### Screening cadmium-doped crystals for a target substitution energy

Search among 10 cadmium-doped crystals for a substitution energy of 0.88 eV, tolerance 0.10 eV. Method: PBEsol in VASP, one candidate per run. From earlier calculations, the distance to the site's neighbours of every candidate is known. It is listed below.

| candidate | crystal structure | defect | mean distance to neighbours (Å) |
|---|---|---|---|
| Hf2ZnCuSi4 | P-4m2 | Cd-doped, cell of 32 atoms | 2.62 |
| Al3In2AsP4 | Imm2 | Cd-doped, cell of 30 atoms | 2.54 |
| ScBi2SbTe6 | – | Cd-doped, sheet, cell of 20 atoms | 3.07 |
| NbAl10W | P312 | Cd-doped, cell of 48 atoms | 2.87 |
| Ti3Sn | P6_3/mmc | Cd-doped, cell of 24 atoms | 2.91 |
| LiYCu4 | F-43m | Cd-doped, cell of 24 atoms | 2.60 |
| LaAlO3 | R-3c | Cd-doped, cell of 40 atoms | 2.14 |
| AlMoB | Cmcm | Cd-doped, cell of 30 atoms | 2.47 |
| Al2CuIr | Cmme | Cd-doped, +1.2% biaxial strain in the (010) plane, cell of 32 atoms | 2.76 |
| InGaZnO4 | R3m | Cd-doped, cell of 28 atoms | 2.14 |

Earlier results on cadmium-doped crystals are used here. In that group, the substitution energy is mostly lower where the distance to the site's neighbours is larger. Run 1 is Cd-doped NbAl10W. The substitution energy comes out at 1.41 eV. The result is above target. We move to a larger distance to the site's neighbours and pick Cd-doped Ti3Sn (2.91 Å). Result: 1.38 eV. Too high. We choose Cd-doped ScBi2SbTe6, with a larger distance to the site's neighbours of 3.07 Å. It gives 0.45 eV. Search closed. Based on the results so far and the search rule, the target crystal should have a distance to the site's neighbours between 2.91 Å and 3.07 Å. No untried candidate falls in that range. The closest result was that of Cd-doped ScBi2SbTe6, at 0.45 eV.